Searching crystals that contain silicon for a given minimum direct gap

The workflow calculates the minimum direct gap of 11 crystals that contain silicon, one at a time. It stops when a result lies within 0.2 eV of 3.8 eV. The calculations use LDA in FLEUR. The calculations start from structures that had already been relaxed with r2SCAN. The following table lists the mean atomic mass of the candidates, which is already known.

| candidate | mean atomic mass (u) |
|---|---|
| Sr2SiO4 (I4/mmm) | 38.2 |
| Ba2SiO4 (I4/mmm) | 52.4 |
| Sr2Si (antifluorite) | 67.8 |
| SiC (wurtzite) | 20.0 |
| Si2GeSnO8 (Cmm2) | 31.3 |
| Si7Ge (P-43m) | 33.7 |
| Mg2Si (antifluorite) | 25.6 |
| HfTi2SiC4 (P3m1) | 43.8 |
| Si3Ge (R3m) | 39.2 |
| SiO2 (rutile) | 20.0 |
| Si2Ge (I4_1/amd) | 42.9 |

The choice of candidates is guided by earlier results for crystals that contain silicon. In these, the minimum direct gap is mostly smaller when the mean atomic mass is higher.

Sr2Si is calculated first. It gives 0.3 eV.

The result lies below the target. The search moves to a lower mean atomic mass. The next candidate is Si3Ge, with 39.2 u. It yields 1.0 eV.

The value falls short of the target. A crystal with a lower mean atomic mass is chosen next: SiC, at 20.0 u. It gives 3.9 eV.

Its result matches the target of 3.8 eV within the tolerance. This crystal is the one sought.